Calculations with PBEsol in Quantum ESPRESSO search 13 crystals of space group I4mm for an effective hole mass of 0.342 mₑ, within 0.050 mₑ, one candidate at a time.

Previous calculations fix the band gap of every candidate. The table below gathers these results.

| candidate | band gap (eV) |
|---|---|
| HfTiPb2O6 | 2.25 |
| Sr3HfTiO7 | 1.87 |
| Cs2Au2I5Cl | 0.41 |
| LaAlPbO4 | 2.35 |
| Hg2IBr | 1.44 |
| ZrSnPb2O6 | 2.31 |
| RbScTiO4 | 2.06 |
| ZrHf3Pb4O12 | 2.18 |
| YScInN3 | 0.57 |
| BaCa2PbBiSbS | 0.32 |
| CaLaAlO4 | 3.02 |
| ZrHfPb2O6 | 2.16 |
| Ca3HfTiO7 | 1.69 |

For crystals of space group I4mm, earlier results link a larger band gap to a larger effective hole mass in most cases, and the search relies on this link.

First in line is Sr3HfTiO7, with a calculated effective hole mass of 1.395 mₑ.

Since the value is too high, the search moves to YScInN3, whose band gap is smaller at 0.57 eV. Its result is 0.377 mₑ.

This meets the target of 0.342 mₑ, so this crystal is the one sought.